# Which biaxial strain in the (001) plane gives CeYCo4Si4 (C2/m) the wanted mean nearest-neighbour distance

The question here is which biaxial strain in the (001) plane brings the mean nearest-neighbour distance of CeYCo4Si4 (C2/m) to 2.4020 Å, within 0.0010 Å. I ran PBE in CP2K to find it. The available runs cover -2, -1, 0 and +1 % and nothing in between.

Starting at 0 %, I obtain 2.4280 Å. With the value too high, I used what is known from physics: stretching a crystal usually moves its atoms apart. That pointed me to -2 %, and the run gave 2.4026 Å. This lies close enough to the target of 2.4020 Å, and I stopped after two runs.